### Locating a wanted band gap among crystals that contain zinc

The question addressed here is which of 10 crystals that contain zinc has a band gap of 1.960 eV, within 0.090 eV. The band gap is calculated with revPBE in SIESTA for one candidate at a time. The geometries were not relaxed anew here, but taken from an earlier relaxation with PBE. Each candidate's mean atomic mass is available beforehand and is given in the following table.

\begin{tabular}{lrr}
\hline
candidate & structure & mean atomic mass (u) \\
\hline
Sc2Zn2O5 & P6\_3/mmc & 33 \\
Zn2Al3InO8 & Cm & 32 \\
ZnCdFeNi & Pmm2 & 73 \\
Mg3ZnSe4 & Cmmm & 57 \\
ZnHgC2O6 & R-3 & 39 \\
ZrZnAgC2 & I-4m2 & 58 \\
Zn5TeSe2S2 & R3m & 68 \\
ZnCo3N & Pm-3m & 51 \\
ScZnTlC2 & P-4m2 & 68 \\
MgZnSn2O6 & R3 & 42 \\
\hline
\end{tabular}

Previous results for crystals that contain zinc suggest an opposing trend: where the mean atomic mass is higher, the band gap is mostly smaller, and the search draws on this.

The first crystal calculated is Zn5TeSe2S2, which gives 0.529 eV.

Since this is too low, a crystal with a lower mean atomic mass is taken next: ZnCo3N, with a mean atomic mass of 51 u, which gives 0.000 eV.

Contrary to what the rule of thumb suggests, the value for ZnCo3N lies further from the target, and the mean atomic mass clearly does not account for everything. The search proceeds nonetheless. With the value too low, the next choice is Zn2Al3InO8, which has a lower mean atomic mass of 32 u and gives 2.306 eV.

A linear estimate based on the last two results suggests a mean atomic mass of about 35 u. Of the remaining crystals, Sc2Zn2O5 (33 u) lies nearest to this, and its result is 2.717 eV.

Against the rule of thumb, Sc2Zn2O5 takes the value further from the target, so the mean atomic mass evidently does not decide the outcome on its own. The search goes on from here. Because the value exceeds the target, MgZnSn2O6 is tried next, since its mean atomic mass of 42 u is higher. It returns 1.925 eV.

This is accordingly the crystal that the search set out to find.